Using PET-OMat-S in UPET 0.3.1, the strain along [100] under uniaxial stress was adjusted from run to run to bring the mean nearest-neighbour distance of Ag3Sn (Pmmn) to 2.9642 Å, within 0.0010 Å. The available settings are limited to 0, +0.75, +1.5 and +2.25 %.

The first run, at 0 %, gives 2.9790 Å.
The first run used a setting at one end of the available range, and its value was too high. Only settings on one side therefore remain, and the next is +0.75 %, which gives 2.9718 Å.
Drawing a straight line through the last two results puts the target near +1.54 %. At +1.5 %, the nearest setting available, the value is 2.9635 Å.
At +1.5 %, with 2.9635 Å, the target of 2.9642 Å is met. The search took three runs.